# Target maximum zone-centre phonon frequency without LO shift within a group of crystals that contain bismuth

Target: a maximum zone-centre phonon frequency without LO shift of 99 cm⁻¹, within 20 cm⁻¹. Candidates: 13 crystals that contain bismuth. Each is calculated in turn with r2SCAN in VASP. Volume per atom for each candidate, from earlier calculations:

```
candidate   structure  volume per atom (Å³)
Ca3Ag3BiP2        P-6                  22.1
K3Bi            Fm-3m                  39.8
Al4BiP3          Amm2                  23.0
Ba2BiAsO6       Fm-3m                  14.5
InBi         wurtzite                  38.6
AlInBi2           R3m                  35.5
Ga4BiAs3         Pmm2                  24.8
Ca3BiN          Pm-3m                  23.5
Al3Bi2As         P3m1                  28.9
Cd2BiCl           R3m                  34.9
AlGaBi2          P3m1                  32.4
KHfTiBiO6       F-43m                  12.7
Sr3BiN          Pm-3m                  28.6
```

For crystals that contain bismuth, earlier results indicate that the maximum zone-centre phonon frequency without LO shift is mostly lower where the volume per atom is larger. The search uses this to decide which candidate to try. Run 1 is Ga4BiAs3. Its maximum zone-centre phonon frequency without LO shift comes out as 262 cm⁻¹. Too high. Next is a crystal with a larger volume per atom, AlGaBi2 at 32.4 Å³. Result: 290 cm⁻¹. For AlGaBi2, the value moved the wrong way. The volume per atom is not the only factor. The search goes on. With the value too high, K3Bi is chosen next for its larger volume per atom of 39.8 Å³. The calculation returns 112 cm⁻¹. This is the crystal searched for. The search ends.